### Setting the Debye temperature of CdCu2SiTe4 (Aem2) by adjusting the share of Te replaced by Se

The task is to find the share of Te replaced by Se at which CdCu2SiTe4 (Aem2) has a Debye temperature of 194.1 K, to within 2.0 K. The Debye temperature is calculated with PET-MAD-S 1.6 in UPET 0.3.1. Calculations can only be carried out at the following settings: 12.5, 62.5, 87.5 and 100 %.

A first run is made at 62.5 %, and it gives 203.2 K.

Too high so far. To learn which way the value moves, we make a second run at 12.5 %, which gives 192.8 K.

Since this value lies within the tolerance, no further run is needed.

Interpolated between the runs, the value would equal 194.1 K at about 18.7 %.